Determination of the biaxial strain in the (0001) plane at which Ga2AsP (P3m1) attains a specified minimum direct gap

This record addresses the following question: at which biaxial strain in the (0001) plane does the minimum direct gap of Ga2AsP (P3m1) reach 2.01 eV, within 0.04 eV? The answer is determined by calculations with PBE0@PBE in GPAW. The geometries used here were obtained from an earlier relaxation with PBEsol. The search is restricted to the computed settings, namely -3, -1.5, 0, +1.5 and +3 %.

A first calculation at 0 % gives 2.29 eV. As the result exceeds the target and its dependence is not yet known, a further run is made at −3 %. It gives 2.60 eV. A linear estimate from the last two results places the target near +2.7 %. The closest setting, +3 %, gives 1.78 eV. From the last two points, a linear estimate puts the target at roughly +1.3 %. The nearest setting is +1.5 %, where the result is 2.03 eV. With this result the target of 2.01 eV is met within the tolerance, and the search ends.